Crystals that contain selenium screened for a target density

Task: among 14 crystals that contain selenium, find one with a density of 7.11 g/cm³ ± 0.10 g/cm³. Candidates are calculated one by one with LDA in SIESTA 5.4.2. The mean atomic mass, already known, is listed for each candidate:

```
candidate    structure  mean atomic mass (u)
ZnAl2Se4           I-4                 62.18
VSe2         CdI2 type                 69.63
Ga2Au2TeSe3       P3m1                112.24
TaNb3Se8          P2/m                 90.95
SrPbSe2           R-3m                113.19
TiTeSe            P3m1                 84.81
ReMo3Se8          Pmm2                 92.15
Mg3CdTe3Se        Pmm2                 80.89
In8TeSe4S3        P3m1                 91.14
AgSbSe2           R-3m                 96.89
Sb2TeSeS            Pm                 96.43
AlSe               R3m                 52.98
MgCdSn2Se4        P2/m                 86.25
Ge4Te2SeS           Pm                 82.09
```

The selection was guided by earlier results for crystals that contain selenium, according to which those with a higher mean atomic mass mostly have a higher density.

The first candidate is AlSe. Its density comes out as 3.61 g/cm³.

To raise the value, AgSbSe2 is calculated (mean atomic mass 96.89 u, higher): 7.18 g/cm³.

The crystal sought is therefore this one. No further candidates were examined.